Finding the pressure that gives NaBH4O4 (P2_1/c) a target band gap

Runs with PBE+D3(BJ) in VASP are used to find the pressure at which the band gap of NaBH4O4 (P2_1/c) equals 5.308 eV within 0.020 eV. Calculations are available only at the following settings: 0, 0.5, 1 and 2 GPa.

The search begins at 1 GPa, with a result of 5.249 eV.
This is too low, and one run does not show which way to go. A second run at 0.5 GPa gives 5.193 eV.
From the last two runs, a linear estimate gives about 1.53 GPa. The closest available setting, 2 GPa, yields 5.348 eV.
Neither 1 GPa nor 2 GPa gives a result within the tolerance, although the target of 5.308 eV falls between them and no setting lies in between. Of the two, 2 GPa comes closer, with 5.348 eV. A straight line through both results meets the target at roughly 1.60 GPa.